Tuning the lattice parameter a of AlAs (zinc blende) by share of As replaced by Bi

This section finds the share of As replaced by Bi at which the lattice parameter a of AlAs (zinc blende) comes to 5.7336 Å, within 0.0040 Å, using calculations with revPBE0 in VASP. Calculations are available only at 0, 3.7, 6.25 and 12.5 %.

Starting at 3.7 %, the result is 5.7180 Å.

That is too low. To find out which way the value moves, a second run is made at 0 %, and it gives 5.6943 Å.

The last two runs, joined by a straight line, point to about 6.1 %. The nearest setting on offer is 6.25 %. It gives 5.7342 Å.

The target is reached within the tolerance, and the search finishes here.